I want the strain along [0001] under uniaxial stress at which ScAlInN3 (P3m1) has an elastic constant C44 of 102.5 GPa, to within 1.0 GPa. To find it, I run PBEsol calculations in Quantum ESPRESSO 7.5. For the calculations, I am limited to 0, +1, +2 and +3 %.

Starting at 0 %, I get 111.9 GPa. Starting from the extreme setting gave a value that is too high, so I move inward to +2 %. The result is 98.0 GPa. A straight line through the last two runs reaches the target at about +1.4 %. The nearest available setting is +1 %, which gives 104.9 GPa. Between the neighbouring settings +1 % and +2 % the result passes the target of 102.5 GPa, but neither comes close enough. The nearest is +1 % at 104.9 GPa. Interpolating linearly, I estimate the target would be reached at about +1.3 %.

For reference, here are all the runs described above, in the order they were carried out.

```
strain (%)  C44 (GPa)
0               111.9
2                98.0
1               104.9
```